Selecting from crystals that contain calcium by volume per atom

We seek, among 14 crystals that contain calcium, a crystal with a volume per atom of 32.1 Å³. A deviation of 0.9 Å³ is accepted. Each candidate is calculated separately with PBE, using Quantum ESPRESSO 7.5. Below, the candidates appear with their known mean atomic mass.

```
candidate   structure  mean atomic mass (u)
CaMgF4         I4_1md                  23.4
CaAlGaTe4        I222                  92.5
Ca2LiBiO4      P4/mmm                  45.0
BaCaO2         P4/mmm                  52.4
Ca6SiCO2        Fm-3m                  31.3
CaCoPdAs2       I-4m2                  71.1
SrCaSnPbO6         Cm                  55.0
CsCaLiF4       P4/mmm                  36.6
Ca2TaBiO6      P4/mmm                  56.6
CaHfAl2O6      P4/mmm                  36.9
Ca3PbO          Pm-3m                  68.7
K2Ba3Ca3          R3m                  76.3
CaZrAl2O6         R32                  28.1
Ca4ZnO5          I4/m                  30.6
```

We draw on earlier results for crystals that contain calcium. In these, a higher mean atomic mass usually comes with a larger volume per atom. The search is guided accordingly.

A first calculation, for BaCaO2, gives a volume per atom of 18.5 Å³. This is too low. The next candidate should have a higher mean atomic mass. We take CaCoPdAs2, with a mean atomic mass of 71.1 u. It gives 18.2 Å³. Contrary to the guide, CaCoPdAs2 took us further from the target. Evidently the mean atomic mass does not decide everything. We go on. As the result lay below the target, CaAlGaTe4 was taken next for its higher mean atomic mass of 92.5 u, and it gave 32.0 Å³. The result matches the target of 32.1 Å³. This crystal is the one sought.